**Locating a desired maximum zone-centre phonon frequency without LO shift among crystals of three elements**

This section looks among 8 crystals of three elements for one whose maximum zone-centre phonon frequency without LO shift lies within 20.0 cm⁻¹ of 389.6 cm⁻¹. Each candidate was calculated in turn with PBEsol in the unnamed plane-wave code.

I list below the volume per atom of the candidates, as known from earlier calculations.

```
candidate	structure	volume per atom (Å³)
AlGa2Sb3	P3m1	28.717
Pt2SiGe	P4mm	15.035
AgH2N	I-4	11.015
ScNiGe	P-62m	14.975
Ni2SbAs	P-6m2	15.390
ZrSiC2	P6_3mc	13.178
TlIr2Sn2	P-3m1	19.946
GaIn3As4	Cm	26.754
```

The choice was guided by earlier results for crystals of three elements, in which a larger volume per atom mostly came with a lower maximum zone-centre phonon frequency without LO shift.

1. I began with Ni2SbAs, which gave 290.3 cm⁻¹.
2. This is too low, so I turned to a crystal with a smaller volume per atom: ScNiGe, whose volume per atom is 14.975 Å³. It gave 301.8 cm⁻¹.
3. With the result too low, a smaller volume per atom was called for, and ZrSiC2 (13.178 Å³) came next, giving 821.1 cm⁻¹.

I found no crystal that meets the target of 389.6 cm⁻¹. Judging by the values obtained and by the rule used to choose candidates, the sought crystal would have a volume per atom from 13.178 Å³ to 14.975 Å³. None of the candidates not yet computed lies in this interval. Of those computed, ScNiGe came closest, with 301.8 cm⁻¹.